# Which biaxial strain in the (0001) plane brings the volume per atom of Sn3SeS5 (P3m1) to a set value

For Sn3SeS5 (P3m1), the volume per atom is to be brought to 22.4 Å³, within 0.1 Å³, by choosing the biaxial strain in the (0001) plane. Calculations with PBE+D3(BJ) in VASP at different settings settle the question. Here the available settings are -2.25, -1.5, -0.75 and 0 %, and results exist for no others.

Starting at 0 %, the result is 23.0 Å³.

We know that stretching a crystal usually gives it more volume. With the value so far too high, this tells us to continue with −1.5 %, and that run yields 22.6 Å³.

A linear estimate based on the last two runs gives about −2.25 %. The nearest possible setting, −2.25 %, yields 22.4 Å³.

This meets the target of 22.4 Å³ within the tolerance, which ends the search.

For reference, all of these runs are collected in the following table in the order they were made.

\begin{tabular}{lr}
\hline
strain (\%) & volume per atom (Å³) \\
\hline
0 & 23.0 \\
-1.5 & 22.6 \\
-2.25 & 22.4 \\
\hline
\end{tabular}